The task is to find the biaxial strain in the (001) plane at which YNiSb (half-Heusler) has a mean nearest-neighbour distance of 2.717 Å, within 0.002 Å. Calculations with PET-MAD-S 1.6 in UPET 0.3.1 provide the answer. Only the settings -1.6, -0.8, 0, +0.8 and +1.6 % are available for runs.

A first calculation at 0 % gives 2.740 Å. The current value is too high. From physics we know that stretching a crystal usually moves its atoms apart, so −1.6 % is the sensible next choice. It yields 2.718 Å. With this result the search is complete.